For GaAs (zinc blende), the strain along [110] under uniaxial stress is sought at which the uniaxial stress equals -2.1 GPa within a tolerance of 0.3 GPa. The calculations are done with bond-order in LAMMPS 22 Jul 2025. Only the settings -2.4, -1.2, +1.2 and +2.4 % are available for the runs.

The search begins at -2.4 %, where the result is -2.6 GPa. The result so far is too low, and since more stretching needs more tensile stress, the setting +1.2 % is the appropriate next step. It gives 1.3 GPa. Since the results at -2.4 % and +1.2 % enclose the target, -1.2 % is chosen next, between the two. The result is -1.3 GPa. Since -2.4 % and -1.2 % are adjacent settings whose results enclose the target of -2.1 GPa, and neither lies within the tolerance, no suitable setting exists. The best available is -2.4 %, giving -2.6 GPa. A linear estimate between the two results puts the target at about -1.9 %.